**A crystal with the wanted density of states near the Fermi level among films that contain tungsten**

The aim is to find, among 14 films that contain tungsten, one with a density of states near the Fermi level of 0.92 states/eV per atom, within 0.02 states/eV per atom. We calculate the density of states near the Fermi level for one candidate at a time with PBE in Quantum ESPRESSO. From earlier calculations, the candidates have the following values of mean nearest-neighbour distance:

| candidate | crystal structure | film | mean nearest-neighbour distance (Å) |
|---|---|---|---|
| WO2(001) | rutile | 5.4 Å | 1.917 |
| TaVWSi6(001) | – | 13 Å, V at the surface | 2.521 |
| VWN2(11-20) | P-6m2 | 5.7 Å | 2.014 |
| Nb2WMo(010) | Cmm2 | 9.2 Å | 2.739 |
| NbW2Mo2(010) | Cm | 6.8 Å | 2.689 |
| W3Mo2(100) | C2/m | 19.5 Å | 2.676 |
| WMoN2(11-20) | P6_3/mmc | 4.3 Å | 2.077 |
| NbW2Mo(010) | Imm2 | 6.8 Å | 2.723 |
| VWMoSi2Ge(100) | – | 8 Å, V at the surface | 2.596 |
| NbWCN(11-20) | P3m1 | 7.4 Å | 2.119 |
| WC(11-20) | WC type | 7.3 Å | 2.127 |
| NbW2(100) | Fmmm | 8.0 Å | 2.611 |
| WMo(110) | CsCl type | 13.5 Å | 2.695 |
| NbW(010) | Cmme | 9.1 Å | 2.744 |

The choice is guided by earlier results for films that contain tungsten, where the density of states near the Fermi level is mostly higher when the mean nearest-neighbour distance is larger.

We start with VWN2(11-20), which gives 0.68 states/eV per atom. Since that is too low, we pick WC(11-20), whose mean nearest-neighbour distance is larger at 2.127 Å. Its result is 0.40 states/eV per atom. With WC(11-20), the result moved away from the target instead of toward it. The mean nearest-neighbour distance isn't all that counts, so we go on with the search. Since that is too low, we pick Nb2WMo(010), whose mean nearest-neighbour distance is larger at 2.739 Å. Its result is 0.91 states/eV per atom. This is the crystal the search was after, found after three runs.